To find a crystal with an effective electron mass of 0.49 mₑ, within 0.01 mₑ, among 9 crystals of 5 elements, we calculate the effective electron mass of the candidates one by one, with optB88-vdW in SIESTA. Before these calculations, the structures had been relaxed with a different method, r2SCAN.

For each candidate the band gap is known from earlier calculations, and the values are as follows.

```
candidate,band gap (eV)
MgCdHg2SeS3 (Pm),0.46
Y6Sc4GaInN12 (C2/m),0.49
Mg2CdHgSeS3 (Amm2),1.37
Ba4Y2ScSbSe10 (Cm),1.24
AlGaIn2S5O (Cm),0.49
CsKAgSbCl6 (F-43m),1.33
Ba4Y2ScInSe10 (Cm),1.51
HfIn4Si2GeO14 (Cm),2.39
Ba4Y2ScAlSe10 (Cm),1.64
```

In earlier results for crystals of 5 elements, the band gap and the effective electron mass mostly rise together: a larger band gap tends to come with a larger effective electron mass. This informs which candidate we take. First we calculate AlGaIn2S5O and obtain 0.17 mₑ. Too low. The next candidate, Ba4Y2ScAlSe10, has a larger band gap of 1.64 eV and gives 0.49 mₑ. That matches the target of 0.49 mₑ, so this crystal is the one sought.